Which biaxial strain in the (0001) plane gives FeNi (R-3m) a volume per atom of 11.473 Å³? A deviation of up to 0.010 Å³ is accepted. The volume per atom is calculated with PET-OMat-S in UPET 0.3.1. The choice of setting is limited to 0, +0.5, +1 and +1.5 %.

At 0 %, the result is 11.218 Å³. Current value: too low. Because stretching a crystal usually gives it more volume, we move to +1 %. Result: 11.392 Å³. A straight line through the last two results points to +1.47 %. The nearest setting we can use is +1.5 %. It gives 11.477 Å³. This meets the target, 11.473 Å³, within the tolerance. The search took three runs.